### Tuning the minimum optical phonon frequency of Cu (hcp) by biaxial strain in the (0001) plane

At what biaxial strain in the (0001) plane does the minimum optical phonon frequency of Cu (hcp) reach 122 cm⁻¹, within 1 cm⁻¹? Calculations with ADP in LAMMPS 22 Jul 2025 were used to find out. Calculations are available only at the following settings: 0, +1.5, +3 and +4.5 %.

The search begins at 0 %, which gives 112 cm⁻¹.
The first run sat at one end of the available settings and its value came out too low. That leaves only the settings on one side, so the next run uses +1.5 %, which gives 117 cm⁻¹.
A straight line through the last two runs reaches the target at about +3.0 %. The nearest available setting is +3 %, which gives 122 cm⁻¹.
That meets the target within the tolerance, which ends the search after three runs.